Here is how I searched 12 crystals that contain scandium for a band gap of 1.9 eV, within 0.1 eV. The runs used WC in FLEUR, one candidate at a time. I didn't relax the structures with the method used here. They had been relaxed with PBEsol beforehand.

Each candidate's mean atomic mass was already available:

```
candidate           mean atomic mass (u)
Sc2GaInO6 (R-3)                    37.04
MgScAg2 (Heusler)                  71.25
ScInN2 (R-3m)                      46.95
La3ScP4 (Pm-3m)                    73.20
ScAlGaN3 (P3m1)                    30.61
LaScO3 (P3m1)                      46.37
YSc2In2N5 (C2/m)                   47.85
Sc4Te2Se (R-3m)                    73.43
CuScO2 (P6_3/mmc)                  35.12
ScPt3 (Cu3Au type)                157.55
Sc2O3 (R3m)                        27.58
ScAl2InO6 (R3)                     30.97
```

The choice follows a trend seen for crystals that contain scandium: where the mean atomic mass is higher, the band gap is mostly smaller.

1. First up was YSc2In2N5. The result was 1.4 eV.
2. The value was too low, so the next candidate needed a lower mean atomic mass. CuScO2 has 35.12 u. Its result was 2.3 eV.
3. Drawing a straight line through the last two points gives a mean atomic mass of roughly 40.78 u. Sc2GaInO6, at 37.04 u, is the nearest one left. It gave 3.4 eV.
4. With Sc2GaInO6 the result moved the wrong way. So mean atomic mass isn't the only factor. I continued from there. As the result is too high, ScInN2 was taken next because of its higher mean atomic mass, 46.95 u, and it gives 1.8 eV.

This one fits, so I stopped here.